We have 13 crystals that contain copper, and we want the one whose volume per atom comes to 12.989 Å³, give or take 0.400 Å³. Each candidate gets its own SevenNet-l3i5 calculation in SevenNet 0.13.0. The table below gives the mean atomic mass of each candidate, which we know in advance.

```
candidate           mean atomic mass (u)
CuAgHgI4 (P222)                   125.66
AlInCu2S4 (P-3m1)                  49.64
LiCuO (I4/mmm)                     28.83
Cu3TeSe2 (P3m1)                    79.36
Al5CuRu (P-6m2)                    42.79
LiCuO2 (C2/m)                      25.62
NiCu4Au3Sn4 (Amm2)                114.89
YCuSO (P-6m2)                      50.13
NiCu5 (C2/m)                       62.74
NiCu2 (C2/m)                       61.93
SrCu2O2 (I4_1/amd)                 49.34
Cu2S (Cmcm)                        53.05
LiCuBr2 (P4/mmm)                   57.57
```

For crystals that contain copper, earlier results suggest that a higher mean atomic mass mostly goes with a larger volume per atom. That tells us which candidate to try.

The first candidate is LiCuBr2, which gives 19.912 Å³.

The result exceeds the target. The next choice, LiCuO, has a lower mean atomic mass of 28.83 u and gives 11.685 Å³.

With the value below the target, Al5CuRu is tried next for its higher mean atomic mass of 42.79 u. The result is 14.970 Å³.

Here is where the search stops. The rule that guided us, together with everything computed so far, puts the mean atomic mass we need somewhere between 28.83 u and 42.79 u, and none of the remaining candidates lies in that range. The nearest result came from LiCuO, with 11.685 Å³, compared with the target of 12.989 Å³.